On the biaxial strain in the (001) plane needed for a given volume per atom in Sr2ZnN2 (I4/mmm)

The question here is the biaxial strain in the (001) plane at which Sr2ZnN2 (I4/mmm) attains a volume per atom of 18.772 Å³, within 0.040 Å³, and it is answered by calculations with PBEsol in Quantum ESPRESSO 7.5. Runs could be performed at -1, 0, +1 and +2 % and at no other settings.

At 0 %, the first run yields 18.483 Å³.

Here the value was too low, and stretching a crystal usually gives it more volume. The next setting chosen on that basis was +1 %, giving 18.778 Å³.

Since this is within the tolerance of the target value, the search was complete after two runs.